Searching boron-doped crystals for a target change in volume per atom

This memo tracks a search through 14 boron-doped crystals for a change in volume per atom of -2.79 %, within 0.20 %. Each candidate is run separately with SevenNet-l3i5 in SevenNet.

Earlier calculations give the following distance to the site's neighbours for each candidate.

```
candidate     crystal structure                     defect  mean distance to neighbours (Å)
ZrSi2Ge2SnN8                 Pm  B-doped, cell of 42 atoms                           1.6317
Ge3N4                      P31c  B-doped, cell of 28 atoms                           1.6224
Ti8C5                      R-3m  B-doped, cell of 26 atoms                           2.2164
Ge3Sn                       R3m  B-doped, cell of 28 atoms                           2.2435
HfNb2CN2                  P-3m1  B-doped, cell of 24 atoms                           2.2567
Hf2HC                      R-3m  B-doped, cell of 28 atoms                           2.3316
HfNbCN                      R3m  B-doped, cell of 28 atoms                           2.3097
Si5SnN8                      Pm  B-doped, cell of 28 atoms                           1.6872
TaC                   rock salt  B-doped, cell of 32 atoms                           2.2870
Ag2GeS3                  Cmc2_1  B-doped, cell of 36 atoms                           1.9748
Zn3Hg3SeS5                 P3m1  B-doped, cell of 36 atoms                           2.0202
Si3SnC4                    P3m1  B-doped, cell of 32 atoms                           2.0947
HfTiCN                      R3m  B-doped, cell of 28 atoms                           2.2673
MgSiO3                     C2/c  B-doped, cell of 40 atoms                           1.5143
```

The choice is guided by earlier results for boron-doped crystals, where a larger distance to the site's neighbours usually came with a larger change in volume per atom.

For the first candidate, B-doped Zn3Hg3SeS5, the change in volume per atom is -2.25 %.

The result is above target, so a smaller distance to the site's neighbours is called for. B-doped Si5SnN8 has 1.6872 Å and comes out at -2.67 %.

The search is done, since this crystal is the match. Total: two runs.